### Exercise: matching a minimum direct gap within a set of crystals of space group C2 that contain oxygen

Using GPAW 26.7.0 and HSE06@PBE, the minimum direct gap of 8 crystals of space group C2 that contain oxygen is calculated candidate by candidate until one reaches 3.63 eV within 0.10 eV. Before these calculations, all structures were relaxed with a different method, PBEsol. For every candidate, the mean atomic mass is known in advance:

```
candidate  mean atomic mass (u)
KInP2O7                   29.81
CO2                       14.67
MgZnO2                    30.42
Si3SeO8                   24.27
HfMoO5                    50.63
Si3SO8                    20.36
Li4YTaO6                  32.80
Si3TeO8                   28.32
```

For crystals of space group C2 that contain oxygen, a higher mean atomic mass mostly goes with a smaller minimum direct gap, as earlier results show. We use this to choose. To start, we take CO2, which gives 10.10 eV. To bring the value down, HfMoO5 is calculated (mean atomic mass 50.63 u, higher): 3.69 eV. Here we have found the crystal in question, and no further run is needed.